Of 10 crystals that contain calcium, I want the one whose Young's modulus is 80 GPa, within 3 GPa. Calculations with PET-OMAD-S in UPET are done for one candidate at a time. For each candidate, the table below lists the volume per atom from earlier calculations.

| candidate | structure | volume per atom (Å³) |
|---|---|---|
| Ca2PI | R-3m | 28.53 |
| CaMgC2O6 | R-3 | 10.63 |
| CaSc2Si2 | P4mm | 28.90 |
| CaH2 | fluorite | 12.74 |
| CaZn3O4 | Pm-3m | 10.69 |
| Ca3GeS | Pm-3m | 28.02 |
| Ca2Si | Pnma | 26.52 |
| Ca2AsH | P4/mmm | 21.19 |
| Ca3Ga3GeSn2H3 | R3 | 18.63 |
| Ca4In4SbAs3 | R3m | 27.57 |

For crystals that contain calcium, those whose volume per atom is larger have mostly had a Young's modulus that is lower, according to earlier results. That guides which candidate comes next.

Ca4In4SbAs3 is calculated first and gives 73 GPa.

Below target. The next choice is Ca2Si, with a smaller volume per atom of 26.52 Å³, giving 57 GPa.

Ca2Si does not follow the rule of thumb: its result moved away from the target. So volume per atom is not the whole story. The search goes on. Since the value is too low, a smaller volume per atom is needed. Ca2AsH has 21.19 Å³ and gives 79 GPa.

That matches the target of 80 GPa, and the search stops after three runs.